**Finding the share of Br replaced by Cl that gives CsRbSnBr6 (F-43m) a target formation energy**

This search aims to find the share of Br replaced by Cl at which CsRbSnBr6 (F-43m) attains a formation energy of −1.52 eV/atom, to within 0.01 eV/atom, using PBE calculations in GPAW 26.7.0. Because the runs could be performed only at 0, 33.3, 66.7, 83.3 and 100 %, the search for the wanted value is restricted to these settings.

At 66.7 %, the initial run gives −1.48 eV/atom. The value is too high. Because one run cannot indicate the direction, a second one at 100 % is needed, and it gives −1.56 eV/atom. A linear estimate from the last two runs points to about 83 %, so we run at 83.3 %, the closest available setting, and obtain −1.52 eV/atom. This lies within the tolerance, so the search ends here.